The aim is to identify which of 9 crystals that contain aluminium has an estimated Vickers hardness of 6.3 GPa, within 0.1 GPa. The estimated Vickers hardness is calculated for one candidate at a time, using PET-OMat-S in UPET.

Earlier calculations provide the volume per atom for every candidate, as summarised in the following table.

| candidate | volume per atom (Å³) |
|---|---|
| Al4InSb5 (Imm2) | 31.37 |
| AlIn4As4P (Imm2) | 27.59 |
| AlGa2In2As4P (Cm) | 25.28 |
| AlGa5As5N (Pm) | 21.14 |
| Al3SbAsP (Cm) | 24.70 |
| Al3SbAsP (Imm2) | 24.64 |
| Al3GaP2N2 (Pm) | 15.19 |
| AlGa4InAs3P3 (P1) | 23.15 |
| Al3GaSbAs3 (Ima2) | 25.21 |

Previous calculations on crystals that contain aluminium show a tendency for the estimated Vickers hardness to be lower when the volume per atom is larger. This tendency informs the choice of the next candidate. Al4InSb5 is taken as the first candidate. The calculated estimated Vickers hardness is 3.8 GPa. This is too low, so a crystal with a smaller volume per atom is chosen next: Al3GaSbAs3, with a volume per atom of 25.21 Å³. It gives 5.4 GPa. Fitting a straight line to the last two points gives a volume per atom of roughly 21.75 Å³ for the target. Among the candidates left, AlGa5As5N, with 21.14 Å³, is closest. Its result is 6.3 GPa. The value agrees with the target of 6.3 GPa within the tolerance, so this crystal is the one being looked for.